Finding the share of Ge replaced by C at which Si7Ge8Sn (F-43m) reaches a chosen mean nearest-neighbour distance

The aim here is to find the share of Ge replaced by C at which the mean nearest-neighbour distance of Si7Ge8Sn (F-43m) reaches 1.9566 Å, within 0.0200 Å. This is done with calculations using MACE-MPA-0 in MACE 0.3.16. No settings other than 0, 12.5, 62.5, 87.5 and 100 % can be used in the calculations.

At 12.5 %, the first calculation gives 2.2825 Å.

The result lies above the target, but with only one run it is not clear which way to move. A second run at 62.5 % gives 2.0378 Å.

A linear estimate from the last two runs gives about 79 %. The next run is therefore made at 87.5 %, the nearest available setting, and gives 1.9626 Å.

This result is close enough to the target of 1.9566 Å, and the search stops after three runs.

All of these runs are collected in the following table, in the order they were carried out.

```
share replaced (%)  mean nearest-neighbour distance (Å)
12.5                                             2.2825
62.5                                             2.0378
87.5                                             1.9626
```